**Which pressure gives In5Sb2As2P (R3m) the wanted density**

We look for the pressure that brings the density of In5Sb2As2P (R3m) to 5.374 g/cm³ (tolerance 0.010 g/cm³), calculating with SevenNet-0 in SevenNet. Only the settings 0, 0.5, 1 and 2 GPa are available for runs.

At 2 GPa, the calculation gives 5.486 g/cm³.
So far the result is too high. It is known that pressure raises the density, so 0.5 GPa is the next setting to try. It gives 5.309 g/cm³.
A linear estimate from the last two points puts the target near 1.05 GPa. We run at 1 GPa, the closest setting, and get 5.370 g/cm³.
This meets the target of 5.374 g/cm³ within tolerance, and the search ends after three runs in total.